## Screening crystals of two elements by entropy at 298 K

Using PBEsol in VASP 6.6.1, we search 13 crystals of two elements for one with an entropy at 298 K of 37.1 J/(K·mol of atoms), allowing a deviation of 0.9 J/(K·mol of atoms). Candidates are calculated one at a time. The table below collects the mean nearest-neighbour distance of the candidates, taken from earlier calculations.

| candidate | structure | mean nearest-neighbour distance (Å) |
|---|---|---|
| TiB2 | P6/mmm | 1.95 |
| K3Bi | P6_3/mmc | 3.57 |
| CaTe | rock salt | 3.15 |
| LuN | rock salt | 2.35 |
| Ga2O3 | C2/m | 1.87 |
| Nb3Ir | Pm-3n | 2.63 |
| HfZn3 | Cu3Au type | 2.81 |
| TaCo3 | Cu3Au type | 2.54 |
| CrSi2 | P6_422 | 2.45 |
| BeCl2 | P3_121 | 2.02 |
| ZrTi3 | Cu3Au type | 2.94 |
| Ga2Ru | Fddd | 2.55 |
| TaRh | P4/mmm | 2.77 |

The choice of candidate is guided by earlier results for crystals of two elements, in which a larger mean nearest-neighbour distance mostly came with a higher entropy at 298 K.

1. We begin with BeCl2. Its entropy at 298 K comes out as 26.9 J/(K·mol of atoms).
2. The value lies below the target. We therefore choose a crystal with a larger mean nearest-neighbour distance, namely CrSi2 (2.45 Å), which gives 17.4 J/(K·mol of atoms).
3. The result for CrSi2 moved away from the target, against the rule of thumb. So the mean nearest-neighbour distance is not all that counts. The search goes on. Since the result is below the target, we look for a larger mean nearest-neighbour distance. CaTe, at 3.15 Å, gives 40.5 J/(K·mol of atoms).
4. From a linear estimate, a mean nearest-neighbour distance of about 3.05 Å should hit the target. Of the remaining crystals, ZrTi3 is closest at 2.94 Å, and its result is 37.2 J/(K·mol of atoms).

That is close enough to 37.1 J/(K·mol of atoms), and the search among the crystals is complete.